For TaNb4N5 (P-6m2), the aim is to find the biaxial strain in the (11-20) plane at which the volume per atom comes to 10.774 Å³ within 0.030 Å³. Calculations with MACE-MPA-0, carried out in MACE, settle the matter. Runs are possible at no settings other than -2.4, -1.2, 0, +1.2 and +2.4 %, so the question can be answered only to within the spacing of this set.

A first calculation at -2.4 % yields 10.614 Å³. It is known that stretching a crystal usually gives it more volume. With the current value too low, this fixes the side on which the search must continue, and the run with -1.2 % returned 10.758 Å³. With this value inside the tolerance, the search comes to an end.